Search over biaxial strain in the (001) plane for the volume per atom of Sr2TiNbO6 (I4/m)

Task: find the biaxial strain in the (001) plane at which the volume per atom of Sr2TiNbO6 (I4/m) reaches 12.971 Å³, within 0.030 Å³. Calculations with PBE in VASP. Runs are available only at 0, +1, +2 and +3 %.

The first calculation, at 0 %, gives 12.794 Å³. Because stretching a crystal usually gives it more volume, a value that is too low calls for a step toward +1 %. Run at +1 %: 12.972 Å³. That meets the tolerance. No further runs needed.